In this example, the question is which of 10 crystals of two elements has a reflectance at 589 nm of 61 %, within 2 %. We calculate the reflectance at 589 nm for one candidate at a time, using r2SCAN in VASP. Before we start, let's look at the band gap of each candidate, as found in earlier calculations.

```
candidate          band gap (eV)
GaN (zinc blende)           2.12
Ta7Ag (Im-3m)               0.00
IrGe (Pnma)                 0.00
TeO2 (P4_12_12)             3.42
TiSe2 (Pbcn)                0.19
CaH2 (fluorite)             0.57
MoSi2 (P6_222)              0.15
ZnSe (rock salt)            0.00
Ag3Sn (Imm2)                0.00
NbPt (CsCl type)            0.00
```

Among crystals of two elements, those with a larger band gap have mostly shown a lower reflectance at 589 nm in earlier results. That rule guides the choice here.

1. As a first try, GaN gives 19 %.
2. This is too low, so a crystal with a smaller band gap is taken next: Ta7Ag, with 0.00 eV. It gives 61 %.

This crystal matches the target, which ends the search after two runs.